We look among 8 crystals that contain lithium for one with a density of 4.26 g/cm³, to within 0.08 g/cm³. Each candidate is calculated separately with PBE+D3(BJ) in CP2K.

The table below gives the known mean atomic mass of each candidate.

| candidate | mean atomic mass (u) |
|---|---|
| LiAlSe2 (R3m) | 48.0 |
| BaLi2S2 (P-3m1) | 43.1 |
| LiAlS2 (R3m) | 24.5 |
| LiAlTe2 (R3m) | 72.3 |
| Li3PSeS3 (Cm) | 28.4 |
| LiPb (Amm2) | 107.1 |
| NaLi2F3 (Immm) | 15.6 |
| NaLiCl2 (P4/mmm) | 25.2 |

Earlier results for crystals that contain lithium show that those with a higher mean atomic mass mostly have a higher density. We use this to guide the choice of the next candidate.

We start with LiAlSe2. It gives 3.55 g/cm³.

Since the value is too low, the next choice is LiAlTe2, whose mean atomic mass of 72.3 u is higher. It yields 4.22 g/cm³.

This crystal meets the target of 4.26 g/cm³ within the tolerance, so it is the one we were looking for, found after two runs.